The task: among 8 crystals of space group P4mm that contain ruthenium, find one with a density of states near the Fermi level of 0.389 states/eV per atom, within 0.020 states/eV per atom. Each candidate takes an r2SCAN calculation in the unnamed plane-wave code, run one after another. Each candidate's mean nearest-neighbour distance is known from earlier calculations and is shown below.

```json
[
  {"candidate": "NbGaRhRu", "mean nearest-neighbour distance (Å)": 2.623},
  {"candidate": "VPtRu3Si5", "mean nearest-neighbour distance (Å)": 2.501},
  {"candidate": "HfTaNbRu3", "mean nearest-neighbour distance (Å)": 2.723},
  {"candidate": "TiTaNbRu3", "mean nearest-neighbour distance (Å)": 2.668},
  {"candidate": "Al3NiIrRu", "mean nearest-neighbour distance (Å)": 2.533},
  {"candidate": "ZrTaNbRu3", "mean nearest-neighbour distance (Å)": 2.719},
  {"candidate": "NbPtIrRu", "mean nearest-neighbour distance (Å)": 2.674},
  {"candidate": "TaAlRhRu", "mean nearest-neighbour distance (Å)": 2.617}
]
```

Among crystals of space group P4mm that contain ruthenium, a larger mean nearest-neighbour distance mostly goes with a higher density of states near the Fermi level, according to earlier results. This helps us choose. The first candidate is HfTaNbRu3, with a density of states near the Fermi level of 0.782 states/eV per atom. To come down, we choose TaAlRhRu, whose mean nearest-neighbour distance is smaller, at 2.617 Å. Its result is 0.551 states/eV per atom. A straight line through the last two results puts the target at a mean nearest-neighbour distance of about 2.543 Å. Of the crystals left, Al3NiIrRu (2.533 Å) comes nearest, and it gives 0.249 states/eV per atom. Here the search finds nothing. Going by the results and by the rule that guided the search, the mean nearest-neighbour distance of the wanted crystal should lie between 2.533 Å and 2.617 Å. No untried candidate has a mean nearest-neighbour distance in that range. Of all results, the one for Al3NiIrRu came closest, at 0.249 states/eV per atom.